Finding the pressure at which the volume per atom of Fe2Si (P-3m1) is 10.19 Å³, within 0.03 Å³, took several r2SCAN calculations in the unnamed plane-wave code, which I describe below. I should add that I can only run the calculations at 0, 0.9, 2.1, 4.5, 9 and 15 GPa and at nothing in between.

The first run, at 0.9 GPa, gave 10.57 Å³.

Since the value was too high and pressure lowers the volume per atom, the sensible next step was 9 GPa. It gave 10.21 Å³.

Since this lies within the tolerance, the search was complete after two runs.